Which of 13 crystals that contain titanium has an elastic constant C11 of 261.0 GPa, within 10.0 GPa? We calculate the elastic constant C11 for one candidate at a time, using PET-OMAD-S in UPET 0.3.1.

Earlier calculations give the formation energy of each candidate. The table below lists these values.

| candidate | structure | formation energy (eV/atom) |
|---|---|---|
| ZrTi3Ge2 | I4mm | −0.7284 |
| HfTiC | R3m | −0.6847 |
| ScTi6W | P-6m2 | 0.1148 |
| TiAlAu2 | Heusler | −0.4788 |
| TiWCN | R3m | −0.8195 |
| Ti3InC | Pm-3m | −0.6300 |
| Ti3AlB | Pm-3m | −0.3992 |
| TiTaMo2 | P4/mmm | −0.1053 |
| HfTiWN3 | P3m1 | −1.2806 |
| Ti4C3N | Pm-3m | −1.2282 |
| Ti2Ge2SeS | P4mm | −0.9186 |
| Ti3VC2N2 | R3m | −1.3257 |
| TiIr3 | I4/mmm | −0.5995 |

Among crystals that contain titanium, a higher formation energy has mostly gone with a lower elastic constant C11 in earlier results. This helps us decide which candidate to try.

The first candidate is Ti4C3N, which gives 544.1 GPa.

We are above the target, so the next crystal should have a higher formation energy. Ti3AlB fits, with −0.3992 eV/atom, and gives 293.5 GPa.

That is too high, so next we pick a crystal with a higher formation energy: TiTaMo2, at −0.1053 eV/atom. It gives 258.2 GPa.

That is close enough to 261.0 GPa, and the search ends with this crystal.